We search 12 crystals that contain gallium for a band gap of 0.466 eV, allowing a deviation of 0.030 eV. The calculations, one candidate at a time, use PBE+D3(BJ) in the unnamed code.

Before starting, we gather the formation energy of each candidate from earlier calculations in the following table.

```
candidate       structure  formation energy (eV/atom)
GaInSe2                Pm                       −0.51
Al6Ga2Te2Se3S3       P3m1                       −0.59
VGaTe4               P2/m                       −0.17
Ga4GeTe8             C2/m                       −0.07
Ga4Se3S3             P2/m                       −0.54
GaInSe2             P-6m2                       −0.50
Ga3InSe4           P2_1/m                       −0.52
NaGaSeS             P-6m2                       −0.34
Ga6TeSe2S3             Cm                       −0.58
Ga2CdPb2             Cmmm                        0.18
GaIn3SeS3              Pm                       −0.58
AlGa3Te2Se2          P3m1                       −0.43
```

The choice of candidates is guided by earlier results for crystals that contain gallium, in which a higher formation energy mostly comes with a smaller band gap.

As a first candidate we take NaGaSeS, which gives 0.000 eV. Too low. A crystal with a lower formation energy should bring us closer, so we try Al6Ga2Te2Se3S3 with −0.59 eV/atom, which gives 0.777 eV. A straight line through the last two results puts the target at a formation energy of about −0.49 eV/atom. Nearest remaining: GaInSe2 (P-6m2) (−0.50 eV/atom), which gives 0.482 eV. That makes this crystal the one sought, and no further candidates need to be checked.